The target was a minimum direct gap of 4.167 eV for TiSnPb2O6 (R3m), within 0.020 eV, reached by varying the biaxial strain in the (0001) plane. The calculations used GLLB-SC in GPAW 26.7.0. The geometries came from an earlier relaxation with PBE. Runs were possible only at -2, -1, 0, +1 and +2 %.

The search started at +1 %, which gave 4.135 eV. The value was below the target. With a single run the direction was unknown, so a second run followed at +2 %, giving 4.032 eV. The result moved away from the target. A run on the other side, at 0 %, gave 4.222 eV. Between 0 % and +1 %, adjacent among the available settings, the result passed through 4.167 eV. Neither run was within the tolerance, however. The best was +1 % (4.135 eV). Linear interpolation placed the target at roughly +0.6 %.